Which of 10 crystals that contain arsenic has a volume per atom of 27.53 Å³, within 0.30 Å³? To answer this, the volume per atom was calculated for one candidate at a time with PBE in VASP.

Each candidate's mean atomic mass, known before the search, is shown below.

\begin{tabular}{lr}
\hline
candidate & mean atomic mass (u) \\
\hline
As2O (Immm) & 55.28 \\
BiAsS (P6\_3/mmc) & 105.32 \\
Ga3AsP2 (P6\_3mc) & 57.67 \\
As3Se2 (P-3m1) & 76.54 \\
Si5As3 (P-3m1) & 45.65 \\
Al3Ga2As5 (P1) & 59.50 \\
CsAs3 (Cu3Au type) & 89.42 \\
In3Sb2As (Pmm2) & 110.48 \\
Sn4AsSe (P4mm) & 104.79 \\
AlB3As4 (I-42m) & 44.89 \\
\hline
\end{tabular}

Since, for crystals that contain arsenic, a higher mean atomic mass has mostly been found together with a larger volume per atom, this trend served as a guide for the choice. The first candidate is CsAs3, with a calculated volume per atom of 26.27 Å³. Below target. Next is Sn4AsSe, chosen for its higher mean atomic mass (104.79 u), with the result 27.13 Å³. Since the value falls short, a candidate with a higher mean atomic mass comes next. That is BiAsS (105.32 u), which gives 23.13 Å³. The result for BiAsS moved away from the target, contrary to the rule of thumb, so the mean atomic mass is evidently not all that counts. Since the value is below the target, the next choice is In3Sb2As, whose mean atomic mass is higher at 110.48 u. The result is 27.73 Å³. Because this result lies within the tolerance, this crystal is the one sought, identified after four runs.